The question is which of 12 films that contain nitrogen has an ionisation energy of 5.8 eV, within 0.1 eV. The ionisation energy is calculated with HSE06@PBE in GPAW, one candidate at a time. The calculations used structures relaxed earlier with PBEsol. Known values of the band gap from earlier calculations are listed for all candidates.

| candidate | crystal structure | film | band gap (eV) |
|---|---|---|---|
| Ga3NO3(0001) | P6_3/m | 4.7 Å | 2.134 |
| Mg2BeSi3N6(110) | – | 10 Å, Be at the surface | 4.194 |
| Al2GaInN4(11-20) | P3m1 | 8.1 Å | 2.411 |
| BN(11-20) | wurtzite | 3.8 Å | 3.563 |
| AlGaPN(010) | Cm | 8.7 Å | 1.656 |
| NaN3(100) | C2/m | 17.7 Å | 5.369 |
| Al2B3N5(100) | C2 | 6.3 Å | 4.700 |
| Ga2InN3(110) | – | 10 Å, In at the surface | 1.158 |
| Al5Ga2N7(110) | – | 11 Å, Ga at the surface | 3.737 |
| HfNF(110) | half-Heusler | 16.3 Å | 4.349 |
| ZnSiN2(11-20) | P3m1 | 7.6 Å | 2.533 |
| AlBN2(010) | Cm | 4.1 Å | 2.595 |

For films that contain nitrogen, earlier results link the band gap to the ionisation energy. A larger band gap mostly means a higher ionisation energy. Candidates are chosen accordingly.

The first candidate is AlGaPN(010). Its ionisation energy comes out as 5.3 eV.

The last result is too low. A crystal with a larger band gap is next. This is AlBN2(010), with a band gap of 2.595 eV. It gives 5.8 eV.

This is the crystal looked for. The search concludes.